### Finding the biaxial strain in the (001) plane that gives YScSi2O7 (C2) its target volume per atom

We look for the biaxial strain in the (001) plane that gives YScSi2O7 (C2) a volume per atom of 12.40 Å³, to within 0.02 Å³, using CHGNet 0.3.0 in the chgnet package. The only settings we can calculate are -2, -1, 0, +1 and +2 %.

First run at 0 %: 12.50 Å³. So far the value is too high, and stretching a crystal usually gives it more volume. This points to -1 % as the next setting. It gives 12.39 Å³. This is within the tolerance, so the search stops here.